Goal: among 14 crystals of space group Immm, one with a maximum zone-centre phonon frequency without LO shift of 269.13 cm⁻¹, within 20.00 cm⁻¹. The maximum zone-centre phonon frequency without LO shift is calculated per candidate with SevenNet-0 in SevenNet.

The following table gives the volume per atom of the candidates, taken from earlier calculations.

```
candidate   volume per atom (Å³)
Sc4AlN5                   10.897
W2MoSi6                   13.681
Hf2Nb2WN5                 11.167
TiSi2SnO8                  9.727
ZrSi2SnO8                 10.355
Ti2CrN3                    9.310
Mn5CoSi6                  13.681
Ca2BeF6                   12.306
HfSi2SnO8                 10.236
Zr2Ti2CrN5                10.695
Na3Ag2F5                  14.360
Ti2NbCN2                  10.268
VW3Si8                    13.495
Hf2GeO6                   10.413
```

Earlier results for crystals of space group Immm suggest a rule. Those with a larger volume per atom mostly show a lower maximum zone-centre phonon frequency without LO shift, and this steers the choice.

We start with Ti2CrN3 and obtain a maximum zone-centre phonon frequency without LO shift of 513.33 cm⁻¹. This is too high, so the next candidate has a larger volume per atom: Hf2Nb2WN5, with 11.167 Å³. It gives 615.97 cm⁻¹. With Hf2Nb2WN5 the result got worse, contrary to the rule of thumb. This shows that the volume per atom is only a rough guide. We continue. We need a lower value and therefore a larger volume per atom. The next candidate, W2MoSi6 (13.681 Å³), yields 347.73 cm⁻¹. The value is too high. Na3Ag2F5, with a larger volume per atom of 14.360 Å³, comes next and gives 266.33 cm⁻¹. This is the crystal the search was looking for.